The aim here is to find the biaxial strain in the (001) plane that gives Na2PtO2 (Immm) a volume per atom of 13.836 Å³, within 0.040 Å³. I ran the calculations with PET-OMAD-S in UPET. The available settings are -2.4, -1.2, 0, +1.2 and +2.4 %. No runs are possible between or beyond these values.

I began with a run at 0 % and got 13.624 Å³.

At this point the result was too low. It is known that stretching a crystal usually gives it more volume, and that told me which side to search on. The next setting was +2.4 %, with a result of 14.047 Å³.

Drawing a straight line through the last two results, I expected the target near +1.2 %. The closest setting I could use was +1.2 %, which gave 13.836 Å³.

This run meets the target. The answer is +1.2 %, with 13.836 Å³, found in three runs.